The question is which biaxial strain in the (0001) plane brings the maximum zone-centre phonon frequency without LO shift of Sr2CaO3 (P-3m1) to 455.40 cm⁻¹, within 2.00 cm⁻¹. Calculations with PBE in VASP 6.6.1 answer it. Runs are possible only at -2.4, -1.2, 0, +1.2 and +2.4 %.

At +1.2 %, the first result is 444.04 cm⁻¹.

That is too low. The direction is not yet clear, so a second run follows at 0 %. It gives 454.46 cm⁻¹. This is within the tolerance. The search ends.